**Dependence of the minimum direct gap of Sr2MgWO6 (I4/m) on biaxial strain in the (001) plane**

The aim is to find the biaxial strain in the (001) plane at which Sr2MgWO6 (I4/m) has a minimum direct gap of 3.10 eV within 0.01 eV, using PBE calculations in the unnamed plane-wave code. Runs are available only at -1, 0, +1 and +2 %.

The search starts at 0 %, where the value is 3.05 eV. Too low, but one run gives no direction. A second run at +1 % yields 3.02 eV. The last two results, joined by a straight line, point to about −1.7 %. We run the nearest available setting, −1 %, and obtain 3.10 eV. The search is complete after three runs, since this value is within the tolerance.